## Screening crystals that contain nickel by formation energy

The aim was to find which of 12 crystals that contain nickel had a formation energy of -0.87 eV/atom, within 0.05 eV/atom. The formation energy was calculated for one candidate at a time with rev-vdW-DF2 in VASP 6.6.1. The candidates and their known mean atomic masses are listed below.

```json
[
  {"candidate": "NiSnI6 (R3)", "mean atomic mass (u)": 117.4},
  {"candidate": "NiSnCl6 (R3)", "mean atomic mass (u)": 48.8},
  {"candidate": "NiSnBr6 (R3)", "mean atomic mass (u)": 82.1},
  {"candidate": "NiO2 (P-3m1)", "mean atomic mass (u)": 30.2},
  {"candidate": "Ni3Pt2Ru3 (P4mm)", "mean atomic mass (u)": 108.7},
  {"candidate": "NiPtO4 (P2/m)", "mean atomic mass (u)": 53.0},
  {"candidate": "CrNiBr3Cl3 (R3)", "mean atomic mass (u)": 57.1},
  {"candidate": "NiRhAs2Se6 (C2)", "mean atomic mass (u)": 78.5},
  {"candidate": "CrNiO4 (Amm2)", "mean atomic mass (u)": 29.1},
  {"candidate": "V2NiO6 (C2/m)", "mean atomic mass (u)": 28.5},
  {"candidate": "NiPTe3 (C2/m)", "mean atomic mass (u)": 94.5},
  {"candidate": "NiSnS3 (R3m)", "mean atomic mass (u)": 54.7}
]
```

The search drew on earlier results for crystals that contain nickel, in which a higher mean atomic mass mostly coincided with a higher formation energy. For V2NiO6, the first candidate, the result was -2.11 eV/atom. Below target, so the search moved to a higher mean atomic mass: NiPTe3 (94.5 u) gave -0.01 eV/atom. Linear estimate of the mean atomic mass at the target: about 67.5 u. Nearest remaining candidate: CrNiBr3Cl3 (57.1 u). Result: -0.87 eV/atom. Target met by CrNiBr3Cl3: -0.87 eV/atom, after three runs.